### Finding the biaxial strain in the (001) plane that gives W (bcc) the wanted basal-plane product of resistivity and mean free path

The task here is to find the biaxial strain in the (001) plane at which W (bcc) has a basal-plane product of resistivity and mean free path of 6.83 ×10⁻¹⁶ Ω m², allowing 0.08 ×10⁻¹⁶ Ω m² either way. The calculations use PBE in FLEUR MaX-R8.1. All structures come from an earlier relaxation with PBEsol. The settings at which I am able to carry out runs are -3, -1.5, +1.5 and +3 %.

The first run, at +1.5 %, gives 8.40 ×10⁻¹⁶ Ω m². The value is too high. With only one run I cannot tell in which direction to move, so I try -1.5 % next and obtain 7.57 ×10⁻¹⁶ Ω m².

Fitting a straight line through the two latest runs, I estimate -4.2 %. At -3 %, the closest setting available, the value is 6.88 ×10⁻¹⁶ Ω m². This result lies within the tolerance of the target value, so no further run is needed.